## Selection of a crystal by maximum zone-centre phonon frequency without LO shift from crystals of four elements

Among 12 crystals of four elements, a crystal with a maximum zone-centre phonon frequency without LO shift of 267 cm⁻¹, within 20 cm⁻¹, was sought. Candidates were calculated one after another with r2SCAN in the unnamed code. Earlier calculations had already given the mean nearest-neighbour distance of every candidate. These values were as follows.

| candidate | mean nearest-neighbour distance (Å) |
|---|---|
| WMoSiC (P3m1) | 2.2867 |
| AlGaIn4P6 (P3m1) | 2.4587 |
| Cs4TiGeCl12 (R-3m) | 2.6310 |
| Al3In2As2P3 (R3m) | 2.4322 |
| AlInB2P4 (Amm2) | 2.1454 |
| La2MgTiO6 (R-3) | 2.0547 |
| Cd5HgTe4Se2 (P3m1) | 2.7566 |
| Cd6Te3Se2S (P3m1) | 2.6866 |
| Ba2SrHf3O9 (P4/mmm) | 2.2427 |
| Cu2HgPbTe4 (I-42m) | 2.6578 |
| CuSeCN (P6_3mc) | 1.5082 |
| GaInAu2S4 (I-4) | 2.3749 |

In earlier results for crystals of four elements, those with a larger mean nearest-neighbour distance had mostly shown a lower maximum zone-centre phonon frequency without LO shift. The candidates were selected on this basis.

The search started with AlInB2P4, for which the result was 664 cm⁻¹. The value lay above the target. GaInAu2S4, with a larger mean nearest-neighbour distance of 2.3749 Å, was calculated next and gave 336 cm⁻¹. A linear estimate through the last two results suggested a mean nearest-neighbour distance near 2.4232 Å. The nearest remaining candidate, Al3In2As2P3 at 2.4322 Å, yielded 448 cm⁻¹. Against the rule of thumb, the result for Al3In2As2P3 lay further from the target than before. The mean nearest-neighbour distance thus did not account for everything, and the search proceeded. A result that high called for a larger mean nearest-neighbour distance. The next candidate, Cs4TiGeCl12, with a mean nearest-neighbour distance of 2.6310 Å, gave 355 cm⁻¹. Since the value was above the target, the search moved to a larger mean nearest-neighbour distance with Cd6Te3Se2S, at 2.6866 Å, which gave 273 cm⁻¹. This crystal was the one sought, and no further candidates were examined.